Which biaxial strain in the (001) plane gives Co7Pt (Fm-3m) a mean nearest-neighbour distance of 2.531 Å, within 0.001 Å? We answer this with EAM calculations in LAMMPS 22 Jul 2025. We treat the settings as a discrete list: 0, +1, +2 and +3 %. A run at any value outside this list is not possible.

We begin at +1 %, which gives 2.524 Å. That is too low, and one run does not show which way to go, so we try 0 %. It gives 2.531 Å. We are now within the tolerance, so no further run is needed. The search takes two runs in total.